**Searching among crystals of space group P3m1 for a crystal with a chosen Debye temperature**

Which of 14 crystals of space group P3m1 has a Debye temperature of 308.2 K, to within 20.0 K? The Debye temperature is calculated for one candidate after another with PET-MAD-S 1.6 in UPET 0.3.1. Each candidate's mean nearest-neighbour distance, taken from earlier calculations, appears in the following table.

```
candidate,mean nearest-neighbour distance (Å)
Ta2NbSiC4,2.01
TiTa2Nb3N6,2.21
Y3Sc2InN6,2.35
Ga2InN3,1.97
GaIn2P3,2.45
ZnHgSeS,2.46
HfMoC,2.18
WMoSiB,2.33
MgCd5Se3S3,2.56
AgPdSnSb,2.75
ScAlGaN3,2.10
Nb2Mo2CN3,2.18
Hf2NbC2N,2.25
BeHgS2,2.20
```

Guiding the choice is a rule from earlier results for crystals of space group P3m1: as mean nearest-neighbour distance rises, Debye temperature mostly falls.

The search begins with Y3Sc2InN6, which gives 616.3 K.

Since the result is too high, AgPdSnSb is chosen next for its larger mean nearest-neighbour distance of 2.75 Å, and it gives 147.4 K.

Joining the last two results by a straight line gives a mean nearest-neighbour distance of about 2.61 Å. MgCd5Se3S3, with 2.56 Å, is nearest among those left and yields 204.8 K.

The value lies below the target. A candidate with a smaller mean nearest-neighbour distance is needed. GaIn2P3, at 2.45 Å, gives 322.0 K.

That matches 308.2 K closely enough, so the search stops after four runs.